Target in-plane stress for ZnSe (zinc blende): search over biaxial strain in the (001) plane

At which biaxial strain in the (001) plane does the in-plane stress of ZnSe (zinc blende) reach −0.91 GPa, within 0.09 GPa? Calculations with Stillinger-Weber in LAMMPS answer this. Only the settings -1, -0.5, +0.5 and +1 % are available for runs.

The first run, at +1 %, gives 0.94 GPa. The current value is too high. Since more stretching needs more tensile stress, the next run uses −0.5 %, which gives −0.45 GPa.

A straight line through the last two runs reaches the target at about −1.00 %. The nearest available setting, −1 %, gives −0.91 GPa. The run at −1 % gives −0.91 GPa, which meets the target of −0.91 GPa. The search took three runs.

All runs from the steps above are collected here in the order of execution.

```
strain (%)  in-plane stress (GPa)
1                            0.94
−0.5                        −0.45
−1                          −0.91
```